## Finding the share of Nb replaced by Ta that gives NbC (WC type) a chosen volume per atom

At which share of Nb replaced by Ta does the volume per atom of NbC (WC type) come to 11.626 Å³, within 0.005 Å³? We determine this with PET-MAD-S 1.6 in UPET 0.3.1. Only the settings 0, 33.3, 66.7 and 100 % are open to calculation.

A first calculation at 100 % gives 11.554 Å³.

A first result below the target at the outermost setting leaves only one direction open. The search therefore turns to 33.3 % and finds 11.648 Å³.

The runs at 33.3 % and 100 % enclose the target. A run at 66.7 %, between them, yields 11.623 Å³.

This is close enough to the target of 11.626 Å³, which ends the search after three runs.

An interpolation between the runs places exactly 11.626 Å³ at about 62.7 %.